**Determination of the strain along [010] under uniaxial stress yielding a specified volume per atom for NaHO (Cmcm)**

Calculations with PBE in VASP 6.6.1 were used to find the strain along [010] under uniaxial stress at which NaHO (Cmcm) attains a volume per atom of 10.949 Å³, within 0.020 Å³. Results can be obtained at -4.5, -3, -1.5 and 0 %, and at no other settings.

The calculation at 0 %, the first of the series, gave 11.233 Å³.
The result up to this point was too high. This, together with the fact that stretching a crystal usually gives it more volume, led to -1.5 % being calculated next, and 11.087 Å³ was obtained.
A linear estimate from the last two runs places the target near -2.9 %. The run was made at -3 %, the closest setting available, and gave 10.945 Å³.
This result is within the tolerance, so the search was concluded.